We want the pressure at which LiNbO3 (R-3c) has a minimum direct gap of 2.748 eV. A tolerance of 0.005 eV is allowed. The runs use PBEsol in VASP. The setting is limited to a fixed set. It can take 0, 2.5, 5 and 10 GPa, and nothing in between.

The first run is at 0 GPa. It gives 2.646 eV. As the first run was made at an end of the range and fell short, there is just one direction left to explore. Trying 5 GPa gives 2.698 eV.

A straight line through the last two runs reaches the target at about 9.8 GPa. The nearest available setting is 10 GPa. It gives 2.745 eV. This is within the tolerance. The search ends after three runs.